### Finding the biaxial strain in the (100) plane that gives Ga4SbAs2P (Pm) a chosen density

The biaxial strain in the (100) plane is varied for Ga4SbAs2P (Pm). The aim is a density of 5.27 g/cm³, with a tolerance of 0.01 g/cm³. VASP computes each run with PBEsol. The available settings are -1.5, -1, -0.5 and 0 %. No others can be used.

The first run is at 0 %. It gives 5.15 g/cm³. The value so far is too low. We know that stretching a crystal usually lowers its density. The next setting is therefore -0.5 %. It gives 5.19 g/cm³. From the last two runs, a straight line gives about -1.50 %. We take -1.5 %, the nearest setting. It returns 5.27 g/cm³. This matches the target of 5.27 g/cm³ within the tolerance. The search ends after three runs.